## Which of the crystals that contain silicon has the effective electron mass we want?

Our task is to find, among 14 crystals that contain silicon, a crystal whose effective electron mass is 0.254 mₑ, within 0.030 mₑ. We use PBEsol in GPAW and calculate one candidate after another.

Here is the band gap for each candidate, as found in earlier calculations:

| candidate | structure | band gap (eV) |
|---|---|---|
| Si3SnO8 | P-4 | 4.1 |
| Si2AsP3O14 | P1 | 3.8 |
| Na2CdSiS4 | I-42m | 1.8 |
| Cs2SiCl5F | I4mm | 3.7 |
| SiGe2S6 | C2 | 1.5 |
| Zr5SiN8 | F-43m | 0.6 |
| ZrSiC2 | Cm | 0.4 |
| TiSi2N4 | R3m | 1.6 |
| Si2As3PO14 | P1 | 2.7 |
| Si7PbC8 | F-43m | 1.5 |
| ZrSiGeSnO8 | P1 | 3.3 |
| SiGePbN4 | I2_12_12_1 | 0.6 |
| Zr2HfSiO8 | Immm | 2.5 |
| Mg2SiSnO6 | Cc | 2.6 |

Earlier results tell us something useful about crystals that contain silicon: when the band gap is larger, the effective electron mass is mostly larger as well. This guides which candidate we pick.

We start with Mg2SiSnO6. Its effective electron mass comes out as 0.378 mₑ. Since the result is too high, the next candidate should have a smaller band gap. We take Zr2HfSiO8 (2.5 eV) and get 0.816 mₑ. The result for Zr2HfSiO8 moved away from the target, against the rule of thumb. So the band gap does not decide everything here, and we carry on with the search. Since the result is too high, the next candidate should have a smaller band gap. We take SiGe2S6 (1.5 eV) and get 0.506 mₑ. We are above the target, which points to a smaller band gap. The next candidate is Zr5SiN8, with a band gap of 0.6 eV, and it gives 0.249 mₑ. That is the crystal we wanted. The search ends here.